**Screening crystals that contain oxygen for a target band gap**

Which of 10 crystals that contain oxygen has a band gap of 2.175 eV, within 0.100 eV? The band gap is calculated with r2SCAN in VASP 6.6.1 for one candidate at a time. The formation energy of each candidate is known from earlier calculations:

| candidate | formation energy (eV/atom) |
|---|---|
| LaAg2SbSe2O2 (P4mm) | −1.4221 |
| Sr3HfTi2O9 (Cmmm) | −3.5607 |
| GeSnO3 (cubic perovskite) | −1.1001 |
| Hf2NbAlO8 (I-4) | −3.4984 |
| TiSiO4 (I-4m2) | −3.0572 |
| NaNbO3 (R3c) | −2.8001 |
| ZnCu5O6 (Amm2) | −0.7650 |
| Si3CO8 (P3m1) | −2.3752 |
| RuPbO3 (I4/mcm) | −1.1662 |
| TiGe3O8 (C2/m) | −2.2155 |

Earlier results for crystals that contain oxygen show that those with a higher formation energy mostly have a smaller band gap. This guides the choice of candidates.

Candidate 1, NaNbO3: band gap 3.316 eV. Too high. Next is Si3CO8, with the higher formation energy of −2.3752 eV/atom, giving 5.815 eV. The result for Si3CO8 moved away from the target, against the rule of thumb. Formation energy is not all that counts. The search continues. A candidate with a higher formation energy should bring the value down. The next one is GeSnO3, whose formation energy is −1.1001 eV/atom, and it gives 2.076 eV. This crystal matches the target of 2.175 eV. The search ends after three runs.